This entry documents a search for the strain along [11-20] under uniaxial stress at which ZnHgSeS (R3m) attains a uniaxial stress of 0.607 GPa (tolerance 0.100 GPa), using PBEsol in VASP 6.6.1. Results exist for the settings -2, -1, +1 and +2 % only. Intermediate settings were not computed.

Starting at +2 %, the value obtained is 1.132 GPa.

As more stretching needs more tensile stress, and the value obtained so far was too high, the search continued with +1 %. The result was 0.570 GPa. The result is close enough to 0.607 GPa, so no further runs are needed. The search took two runs.